**Share of Ag replaced by Cu as a control on the volume per atom of BaAg2O2 (I4_1/amd)**

For BaAg2O2 (I4_1/amd), the goal is a volume per atom of 17.1 Å³ within 0.1 Å³, and the share of Ag replaced by Cu that gives it is sought through r2SCAN calculations in VASP 6.6.1. Only the settings 0, 25, 50, 75 and 100 % were available for the runs.

At 100 %, the first run yields 16.5 Å³.

A value below the target came from the very first run, which used an extreme setting. Only the settings on the opposite side are left, and 50 % is tried next, giving 17.5 Å³.

Drawing a straight line through the last two results puts the target at about 70 %. Of the available settings, 75 % is nearest, and it gives 17.0 Å³.

Here the target of 17.1 Å³ is met within the tolerance, after three runs in total.